Calculations with PBE in GPAW are used to find the biaxial strain in the (001) plane at which the band gap of BaCaF4 (P4/mmm) matches 6.142 eV, with a tolerance of 0.004 eV. Runs were possible at 0, +1, +2 and +3 % only, and the discussion below is confined to these settings.

A first run is made at 0 %, yielding 6.179 eV. The value obtained at the extreme setting used first is too high. This leaves only the settings on one side to be examined, beginning with +1 %, for which the calculation gives 6.174 eV.

Proceeding in the same direction, as the last step was insufficient, the next run at +3 % yields 6.091 eV. A linear estimate based on the last two runs places the target near +1.8 %. The closest setting that can be used is +2 %, and there the result is 6.142 eV. This meets the target: at +2 %, the value is 6.142 eV, after four runs in total.